**Searching over the pressure for a chosen lattice parameter c of Zn2SeS (R3m)**

Using r2SCAN in GPAW, I searched for the pressure at which Zn2SeS (R3m) has a lattice parameter c of 18.98 Å, within 0.02 Å. The available runs are at 0, 1.5, 3 and 4.5 GPa, and computing at any other setting was not possible.

The first run, at 3 GPa, gives 18.87 Å.

Given that pressure usually shortens the lattice parameters and that the result is too low, 1.5 GPa is next. That run returned 18.99 Å.

With 18.99 Å, the run at 1.5 GPa meets the target, and the search ends after two runs.

Between the runs, an interpolation puts exactly 18.98 Å at roughly 1.62 GPa.